**Crystals that contain strontium: search by mean nearest-neighbour distance**

Target: mean nearest-neighbour distance = 1.7525 Å ± 0.0200 Å. Candidates: 12 crystals that contain strontium. Method: PBEsol in VASP, one candidate per run. The mean atomic mass of each candidate is already known and is listed below.

```
candidate,structure,mean atomic mass (u)
Sr2PbO4,I4/mmm,64
BaSrWMoO6,P4/mmm,60
SrMnSbF,P4/nmm,71
SrCa2P2O8,R-3m,28
Sr2HfMoN4,C2/m,63
Sr2TiSnO6,I4/m,44
SrTi2SnO6,P4/mmm,40
SrCd4S5,R-3m,70
Ba2SrSeO6,R-3,54
SrAl2PbO6,P4/mmm,44
Sr2VSnS6,P-3m1,54
LiSrH3,cubic perovskite,20
```

Among crystals that contain strontium, a higher mean atomic mass has in earlier results mostly gone with a larger mean nearest-neighbour distance. The choice of candidates follows this rule. Starting with Sr2TiSnO6, the calculated mean nearest-neighbour distance is 2.0918 Å. The result exceeds the target. The next candidate has a lower mean atomic mass: SrCa2P2O8 (28 u), giving 1.7395 Å. This crystal is the one sought, and the search ends after two runs.